**A target Drude plasma energy among elemental crystals**

A Drude plasma energy of 8.558 eV, to within 0.100 eV, is wanted from among 12 elemental crystals. The Drude plasma energy is worked out in Elk 10.4.9 with PBEsol, one crystal at a time. Crystal structures were relaxed with PBE before these calculations.

The table lists the Fermi velocity for each candidate, taken from earlier calculations.

| candidate | mean Fermi velocity (×10⁵ m/s) |
|---|---|
| Pb (fcc) | 13.597 |
| Cu (fcc) | 10.676 |
| V (bcc) | 3.929 |
| Pd (fcc) | 2.781 |
| K (bcc) | 8.252 |
| Pt (fcc) | 4.143 |
| Au (fcc) | 13.096 |
| Al (fcc) | 14.992 |
| Ta (bcc) | 5.894 |
| Re (fcc) | 7.237 |
| In (I4/mmm) | 14.322 |
| Nb (bcc) | 5.536 |

For elemental crystals, earlier results link a higher Fermi velocity with a higher Drude plasma energy in most cases. That trend steers the choice of candidate.

Starting with Al, the result is 12.480 eV.

Too high. The next candidate should have a lower Fermi velocity, so Ta (5.894 ×10⁵ m/s) is tried. It gives 8.795 eV.

Joining the last two points with a straight line gives a Fermi velocity near 5.309 ×10⁵ m/s. Nb, with 5.536 ×10⁵ m/s, is nearest among the rest and gives 9.165 eV.

Against the rule of thumb, Nb ends up further from the target. Clearly Fermi velocity is not the only factor. The search goes on. Since the value is too high, V is chosen for its lower Fermi velocity of 3.929 ×10⁵ m/s. Its result is 8.081 eV.

Linear estimate from the last two results: a Fermi velocity of about 4.636 ×10⁵ m/s. The closest remaining candidate is Pt, at 4.143 ×10⁵ m/s. It gives 8.526 eV.

This is the crystal that was looked for, so the search ends here.